Which of 10 crystals that contain magnesium has a minimum direct gap of 2.47 eV, within 0.09 eV? To find out, we calculate the minimum direct gap of one candidate after another with PBE in GPAW. The following table lists the candidates together with their known mean atomic mass.

```
candidate          mean atomic mass (u)
MgHg3Ge2Se8 (C2)                  100.2
MgSn3O4 (Cm)                       55.6
MgAl2C2 (P-3m1)                    20.5
Mg2Hg2Te3Se (Cm)                  113.9
MgZn2CdTe4 (Pm)                    97.2
MgZn2Hg3S6 (P3m1)                  79.1
MgBeTe4 (P2_1/c)                   90.6
Mg2SeS (P4/mmm)                    39.9
MgZn2S3 (Pmm2)                     41.9
Mg4SiGe2SnN8 (P1)                  31.3
```

Earlier results for crystals that contain magnesium show that those with a higher mean atomic mass mostly have a smaller minimum direct gap. This guides the choice of the next candidate.

Starting with MgZn2CdTe4, we obtain a minimum direct gap of 0.97 eV. Since the value is too low, the next candidate is MgZn2S3, with a lower mean atomic mass of 41.9 u. Its result is 2.32 eV. From a linear estimate through the last two results, the target lies near a mean atomic mass of 35.8 u. The closest remaining candidate is Mg2SeS, at 39.9 u, which gives 2.23 eV. For Mg2SeS the value moved the wrong way, which shows that the mean atomic mass is not the only factor. The search continues from here. To bring the value up, we go to a lower mean atomic mass. The candidate Mg4SiGe2SnN8, at 31.3 u, gives 2.49 eV. This is the crystal that was looked for, so the search ends here.